**Finding the pressure that gives AlB7N8 (P-6m2) a chosen mean nearest-neighbour distance**

Target: a mean nearest-neighbour distance of 1.504 Å for AlB7N8 (P-6m2), within 0.001 Å. The setting to vary is the pressure. All runs use PET-OMat-S+D3(BJ) in UPET 0.3.1. The search is limited to 0, 1.5, 3 and 6 GPa. Runs cannot be made at any other setting.

The search starts at 0 GPa. The result is 1.507 Å.

The value so far is too high. It is known that pressure usually brings the atoms closer together. The next setting is therefore 3 GPa. It gives 1.502 Å.

The last two runs suggest, on a straight line, a setting of about 1.8 GPa. The nearest available one is 1.5 GPa. At 1.5 GPa, the value is 1.504 Å.

That is close enough to 1.504 Å. No further runs are needed.